At which pressure does the volume per atom of La2BeSb2Te (P-6m2) attain 34.26 Å³, within a tolerance of 0.20 Å³? This question is addressed by r2SCAN+SOC calculations in the unnamed code. The available runs are restricted to settings of 0, 1.5, 3 and 6 GPa.

A first calculation is made at 0 GPa, giving 38.98 Å³. The current value is too high. As pressure lowers the volume per atom, the appropriate next setting is 3 GPa, for which the calculation returned 36.21 Å³. A linear estimate from the last two runs gives about 5.1 GPa. The nearest setting that can be used is 6 GPa, yielding 34.13 Å³. With this result inside the tolerance, the search is complete after three runs in total.

A summary of all runs, arranged in the order in which they were made, is provided below.

| pressure (GPa) | volume per atom (Å³) |
|---|---|
| 0 | 38.98 |
| 3 | 36.21 |
| 6 | 34.13 |